Searching among films that contain copper for a target electron affinity

The task is to find, among 8 films that contain copper, one whose electron affinity is 4.7 eV to within 0.1 eV. Each candidate is calculated in turn with LDA in CP2K. The crystal structures were relaxed beforehand with a different method, PBEsol. Before starting, it helps to look at what is already known. The band gap of each candidate has been calculated before and is given below.

```
candidate	crystal structure	film	band gap (eV)
GaCuSeS(010)	Cc	3.8 Å	2.0
ScAlCu2O4(010)	C2/m	4.5 Å	1.8
InCuSe2(110)	I-42d	6.1 Å	0.6
InCu3O2(100)	P2	4.5 Å	0.2
La2YCu3O6(110)	C2/m	3.6 Å	1.8
ScIn2Cu3O6(010)	C2/m	14.8 Å	0.6
Cu2O(111)	Pn-3m	9.8 Å	0.5
InCuTe2(110)	I-42d	8.7 Å	0.7
```

Among films that contain copper, a larger band gap has mostly gone with a smaller electron affinity in earlier results. This tells us where to look first.

We begin with La2YCu3O6(110), which gives 2.7 eV.

Since we are below the target, we move to a smaller band gap. The candidate is InCu3O2(100) (0.2 eV), and it gives 5.1 eV.

A straight line through the last two results puts the target at a band gap of about 0.5 eV. Of the candidates left, Cu2O(111) comes nearest, with 0.5 eV, and it gives 4.7 eV.

At 4.7 eV, Cu2O(111) meets the target of 4.7 eV, and the search ends after three runs.